At what strain along [001] under uniaxial stress does the volume per atom of Si2Ge3Sn (I-4m2) equal 24.57 Å³ to within 0.01 Å³? This is determined by PBE calculations in CP2K 2026.2. Only the settings -1, -0.5, 0, +0.5 and +1 % can be computed.

Run 1: at 0 %, result 24.51 Å³. The setting +0.5 % is chosen next, since the value so far is too low and stretching a crystal usually gives it more volume. The calculation at +0.5 % gives 24.57 Å³. The result lies within the tolerance, so the search ends here.